### Looking among crystals that contain tellurium for a given Fermi velocity

The question is which of 8 crystals that contain tellurium has a Fermi velocity of 4.241 ×10⁵ m/s, within 0.200 ×10⁵ m/s. We calculate the Fermi velocity one candidate at a time, with PBE in ABINIT. The crystal structures were relaxed beforehand with PBEsol.

Each candidate's mean atomic mass is known in advance. Here they are.

```
candidate         mean atomic mass (u)
CaTe3 (P4/mmm)                     106
ZnFeTe2 (P-3m1)                     94
ZnCoTe2 (R-3m)                      95
ZnCrTe2 (R-3m)                      93
AuSbTe2 (R3m)                      143
CrFeTe2 (P-3m1)                     91
MnTe (NiAs type)                    91
MnFeTe2 (P-3m1)                     91
```

For crystals that contain tellurium, earlier results suggest that where the mean atomic mass is higher, the Fermi velocity is mostly higher as well. That points us toward the next candidate.

Our first choice is AuSbTe2. The result is 8.679 ×10⁵ m/s.

Since the value is too high, we pick a candidate with a lower mean atomic mass. That is CaTe3, at 106 u, which yields 15.497 ×10⁵ m/s.

The result for CaTe3 moved away from the target, against the rule of thumb, so the mean atomic mass is not all that counts. We continue with the search. We are above the target, so we move to a lower mean atomic mass and take MnTe (91 u). The result is 3.363 ×10⁵ m/s.

That is too low, so we turn to a crystal with a higher mean atomic mass: ZnCoTe2, whose mean atomic mass is 95 u. It gives 4.296 ×10⁵ m/s.

So this is the crystal in question, and no further candidates need to be checked.